The question is which of 11 films that contain germanium has an electron affinity of 3.12 eV, within 0.05 eV. The electron affinity is calculated with PBEsol in Quantum ESPRESSO, one candidate at a time.

The candidates and their band gap, as known from earlier calculations, are set out below.

```
candidate        crystal structure                               film  band gap (eV)
Si3Ge(010)                  Pmn2_1                    7.8 Å, H-capped           1.09
Ge4Br(111)                       –  13 Å, H-capped, Br at the surface           0.16
Si3GeBr(010)                     –  13 Å, H-capped, Br at the surface           0.37
GeSnTeSe(11-20)                R3m                              8.4 Å           0.56
Ge2TeSe(11-20)                 R3m                              6.1 Å           0.46
BeGeAs2(11-20)                 R3m                              7.6 Å           0.21
Si2GeSnC2(010)                  Cm                              6.9 Å           0.24
Ge3Sn(11-20)                   R3m                    6.3 Å, H-capped           0.96
GeSn2C(11-20)                  R3m                              5.8 Å           0.17
GeS(11-20)                     R3m                              7.5 Å           0.87
HfGeO4(001)                   P2/c                              9.9 Å           2.62
```

In earlier results for films that contain germanium, the electron affinity mostly falls as the band gap rises, and this relation guided which candidate came next.

A calculation for GeSn2C(11-20), the first candidate, yields 4.21 eV. This is too high, so a crystal with a larger band gap is taken next: Si3Ge(010), with a band gap of 1.09 eV. It gives 3.62 eV. Too high a value calls for a larger band gap, so HfGeO4(001), with 2.62 eV, follows and gives 3.14 eV. Its result meets the target of 3.12 eV within the tolerance, which identifies it as the crystal sought.